The question for Ce3ZrO8 (C2/m) is at which biaxial strain in the (100) plane its density reaches 6.742 g/cm³, within 0.008 g/cm³. We answer it with PET-OMat-S calculations in UPET. We can run the calculation at -1.5, -0.75, 0, +0.75 and +1.5 %, but not at settings between these values.

Our first calculation was done at −0.75 %. It gives 6.864 g/cm³. Our current value was too high. Physics helps here: stretching a crystal usually lowers its density. That fixes the side of the next setting, +0.75 %, and the run there gave 6.782 g/cm³.

Taking a straight line through the last two runs, we expect the target near +1.48 %. The run at +1.5 %, the nearest setting available, gives 6.741 g/cm³. That result falls inside the tolerance, and the search ends after three runs.

The runs described so far are summarised below, in the order in which we made them.

<table>
<tr><th>strain (%)</th><th>density (g/cm³)</th></tr>
<tr><td>−0.75</td><td>6.864</td></tr>
<tr><td>0.75</td><td>6.782</td></tr>
<tr><td>1.5</td><td>6.741</td></tr>
</table>